Question: at which pressure does the lattice parameter a of W3Si5Ge (Fmm2) reach 4.5545 Å, within 0.0030 Å? Calculations with PBEsol in the unnamed plane-wave code answer it. Only the settings 0, 2.5, 5, 7.5 and 10 GPa are available for runs.

The first run, at 5 GPa, gives 4.5207 Å. So far the value is too low, and pressure usually shortens the lattice parameters. Hence the next run uses 0 GPa. Result: 4.5551 Å. This lies within the tolerance of the target, so no further run is needed. Total: two runs. For exactly 4.5545 Å, interpolation between runs gives about 0.09 GPa.